## Matching a target product of resistivity and mean free path within a set of crystals of space group R-3m

We calculate the product of resistivity and mean free path of 8 crystals of space group R-3m one by one with PBEsol in Quantum ESPRESSO until one reaches 14.85 ×10⁻¹⁶ Ω m² within 0.50 ×10⁻¹⁶ Ω m². The table below collects the volume per atom of every candidate from earlier calculations.

| candidate | volume per atom (Å³) |
|---|---|
| RhIr | 13.784 |
| Ag | 16.678 |
| RuMo | 14.327 |
| NiPt | 12.985 |
| Li3Al2 | 15.870 |
| AlAg | 16.211 |
| CuPt | 13.357 |
| Ca2N | 23.195 |

Among crystals of space group R-3m, a larger volume per atom mostly goes with a larger product of resistivity and mean free path, according to earlier results. The search uses this to pick the next candidate. We begin with RuMo, which gives 4.62 ×10⁻¹⁶ Ω m². Since the result is too low, the next candidate has a larger volume per atom. We choose Ag (16.678 Å³) and obtain 8.43 ×10⁻¹⁶ Ω m². To bring the result up, we take a crystal with a larger volume per atom, namely Ca2N at 23.195 Å³. Its result is 31.65 ×10⁻¹⁶ Ω m². None of the untried candidates has a volume per atom between 16.678 Å³ and 23.195 Å³, the range in which the results so far and the search rule place the wanted crystal. The search therefore ends after three runs without finding it. The closest value belongs to Ag, at 8.43 ×10⁻¹⁶ Ω m².